# Adjusting biaxial strain in the (001) plane to reach a chosen volume per atom in LaB2C2 (P4/mbm)

Which biaxial strain in the (001) plane brings the volume per atom of LaB2C2 (P4/mbm) to 11.62 Å³, within 0.03 Å³? Calculations with PBE, done in VASP, settle this. The available settings are -1, 0, +1 and +2 %. No other setting can be run.

The search starts at +2 %. The result is 11.98 Å³.

The value is too high. We know that stretching a crystal usually gives it more volume. So we move to 0 %. The result is 11.62 Å³. The result is close enough to the target. No further run is needed.